## Search over thickness of a film with (001) faces for the ionisation energy of Ag2SeO4 (Fddd)

Target: an ionisation energy of 7.486 eV for Ag2SeO4 (Fddd), within 0.010 eV. Setting varied: thickness of a film with (001) faces. Method: HSE06 in the unnamed code. Values are available at 6.3, 9.4, 12.5 and 15.7 Å. Other settings have no entries.

Run 1 is at 6.3 Å. The result is 7.929 eV. The first run used a setting at one end of the range. Its result was too high. Only settings on one side are left. The next run uses 12.5 Å and gives 7.455 eV.

The target lies between the results at 6.3 Å and 12.5 Å. So the next run is at 9.4 Å, between them. It gives 7.486 eV. This is within the tolerance. The search ends here.